In this exercise we ask at which strain along [001] under uniaxial stress the volume per atom of Ga4TeSeS2 (Fmm2) reaches 24.42 Å³, within 0.02 Å³. We answer it with r2SCAN calculations in VASP 6.6.1. Only the settings -1.5, -1, -0.5 and 0 % are open to us, so we work with these.

Our first try is at −1.5 %, and it comes out at 24.36 Å³.
With the result too low, we use a piece of physics: stretching a crystal usually gives it more volume. That puts the next setting at −0.5 %, and the calculation gives 24.54 Å³.
The last two runs define a straight line that meets the target at around −1.17 %. At −1 %, the closest setting, we get 24.46 Å³.
Settings −1.5 % and −1 % sit next to each other and bracket the target of 24.42 Å³, but both results fall outside the tolerance. So there is no setting to report, only the closest one, −1 %, which gives 24.46 Å³. Interpolating linearly between the two gives an estimate of about −1.20 %.